At which pressure the lattice parameter a of Si3Ge2SnC2 (Pm) comes to 4.6902 Å, within 0.0100 Å, is settled here by calculations with PBEsol in GPAW. Only the settings 0, 5, 10, 15 and 20 GPa were available for the runs.

Starting at 0 GPa, the calculation gives 4.9047 Å. It is known that pressure usually shortens the lattice parameters. With the present value too high, the next run therefore uses 10 GPa, which yields 4.7469 Å.

Drawing a straight line through the last two results puts the target at about 13.6 GPa, so the next run is at 15 GPa, the nearest setting available. It gives 4.6864 Å. Since this result is close enough to the target of 4.6902 Å, the search ends.